Finding a specified Young's modulus among crystals of space group Pm-3m

The question is which of 12 crystals of space group Pm-3m has a Young's modulus of 56 GPa, within 10 GPa. We calculate the Young's modulus for one candidate at a time, with PBE in VASP.

Previous calculations provide the volume per atom of all candidates, and we summarise them in the table that follows.

```
candidate  volume per atom (Å³)
Cs3KCl4                   41.93
Sc3GaC                    18.02
Sc3HfN4                   11.49
Sb                        30.25
ScTi3N4                   10.01
ZnNi3C                    10.75
La3InN                    27.14
Eu3GaO                    24.27
Pb4SeS3                   27.93
Ce3ZrO8                   12.97
Na8S3O                    21.29
Sc3CdC                    19.08
```

Among crystals of space group Pm-3m, a larger volume per atom mostly goes with a lower Young's modulus, as earlier results show. We use this to choose which candidate to calculate.

For Sc3CdC, the first candidate, the Young's modulus is 122 GPa. Since we are above the target, we move to a larger volume per atom. Eu3GaO, at 24.27 Å³, gives 68 GPa. A straight line through the two latest points gives a volume per atom of about 25.42 Å³. The nearest candidate left is La3InN (27.14 Å³), which gives 105 GPa. Contrary to the rule of thumb, La3InN took us further from the target. The volume per atom evidently does not decide everything, and the search goes on. We are above the target and go to a larger volume per atom: the calculation for Sb, with a volume per atom of 30.25 Å³, yields 60 GPa. This crystal is therefore the one we were looking for, and the search ends after four runs.